The search covers 13 crystals of space group P4/mmm that contain lead, looking for a Grüneisen parameter of 1.0 within 0.1. I calculated the Grüneisen parameter for one candidate at a time, with PET-OMAD-S in UPET. From earlier calculations, the bulk modulus of each candidate is already known:

| candidate | bulk modulus (GPa) |
|---|---|
| LaPbS2 | 74.7 |
| LaSn2Pb | 53.5 |
| SnPb | 48.1 |
| Mg4SiPb | 45.0 |
| SrPbF4 | 74.4 |
| Mg4GePb | 42.1 |
| CaPbSe2 | 47.8 |
| CaPbF4 | 76.8 |
| YPbS2 | 74.9 |
| CaPbTe2 | 41.0 |
| LaSnPb2 | 48.1 |
| CaPbS2 | 56.5 |
| CaPb | 31.0 |

Among crystals of space group P4/mmm that contain lead, a higher bulk modulus has mostly gone with a larger Grüneisen parameter in earlier results. I used that to guide the choice.

For the first run I took SnPb, and the result is 2.7.

Too high, so the next choice is a crystal whose bulk modulus is lower. That is CaPb, at 31.0 GPa, and it comes out at 1.0.

That is close enough to 1.0, so the search stops with this crystal.